### The share of Ge replaced by C at which Si4Ge5Sn (Imm2) reaches a given mean nearest-neighbour distance

The question here is what share of Ge replaced by C brings the mean nearest-neighbour distance of Si4Ge5Sn (Imm2) to 2.0643 Å, within 0.0200 Å. Runs with PBE in GPAW are used to find it. The data set contains runs for 0, 40, 60, 80 and 100 %, and for no other settings.

Starting at 80 %, the calculation gives 1.9769 Å.

Too low so far. A second point is needed to find the direction, and the run at 60 % gives 2.0579 Å. Since this falls within the tolerance, the search is complete.